The search covers 13 films that contain nitrogen, looking for a band gap of 3.90 eV give or take 0.10 eV. Each candidate is calculated in turn, with r2SCAN in the unnamed plane-wave code. The table lists the mean nearest-neighbour distance for each candidate, taken from earlier calculations.

| candidate | crystal structure | film | mean nearest-neighbour distance (Å) |
|---|---|---|---|
| GaInN2(010) | R-3m | 6.4 Å | 2.00 |
| Ti3CN2(100) | C2/m | 9.0 Å | 2.04 |
| Re3N(11-20) | P-6m2 | 4.2 Å | 2.12 |
| LiGe2N3(110) | Cmc2_1 | 4.8 Å | 1.82 |
| ZnAlNO(100) | Pca2_1 | 8.2 Å | 1.81 |
| ZrZnN2(11-20) | P3m1 | 6.5 Å | 1.94 |
| MgCN2(11-20) | P6_3/mmc | 6.5 Å | 1.44 |
| WMoN(110) | P2/m | 9.9 Å | 2.10 |
| TaMoCN(11-20) | P3m1 | 4.4 Å | 2.09 |
| CdGeN2(010) | Pna2_1 | 13.7 Å | 1.93 |
| ZrN(001) | rock salt | 18.2 Å | 2.26 |
| Ca2PN3(001) | Cmce | 11.2 Å | 1.88 |
| AlN(10-10) | wurtzite | 13.5 Å | 1.84 |

Earlier results suggest a rule for films that contain nitrogen. Those with a larger mean nearest-neighbour distance mostly show a smaller band gap, and the next candidate is picked accordingly.

First candidate: CdGeN2(010). It gives 1.32 eV.

Since the value is too low, ZnAlNO(100) is chosen for its smaller mean nearest-neighbour distance of 1.81 Å. Its result is 2.24 eV.

That is too low, so next comes a crystal with a smaller mean nearest-neighbour distance: MgCN2(11-20), at 1.44 Å. It gives 3.88 eV.

Having found the crystal that meets the target, the search stops after three runs.